The aim is to find the pressure at which Rb12IBr10Cl (C2/m) has a minimum direct gap of 4.099 eV, to within 0.040 eV. The runs use PBEsol in GPAW 26.7.0. Calculations can be done at 0, 1.5, 3 and 4.5 GPa and at no other setting.

The search begins at 3 GPa, with a result of 4.214 eV. That is too high. One run alone does not tell which way to go, so the next is at 1.5 GPa. It gives 4.012 eV. No available setting hits 4.099 eV. It lies between the results of the neighbouring settings 1.5 GPa and 3 GPa, and both miss the tolerance. Closest is 1.5 GPa at 4.012 eV. By linear interpolation, the target would be reached at about 2.1 GPa.